# Finding the pressure at which ScSi (Cmcm) reaches a target density

For ScSi (Cmcm), the aim is to find the pressure at which the density comes to 3.65 g/cm³, within 0.01 g/cm³, using PBEsol calculations in the unnamed code. Only the settings 0, 0.3, 0.7, 1.5, 5, 7.5 and 10 GPa were available for the runs.

At 0 GPa, the first run yields 3.44 g/cm³. It is known that pressure raises the density. With the present value too low, the next run therefore uses 0.7 GPa, which yields 3.46 g/cm³. A straight line through the last two runs reaches the target at about 7.35 GPa. The nearest available setting is 7.5 GPa, and it gives 3.66 g/cm³. Here the tolerance is met, and the search stops after three runs in total.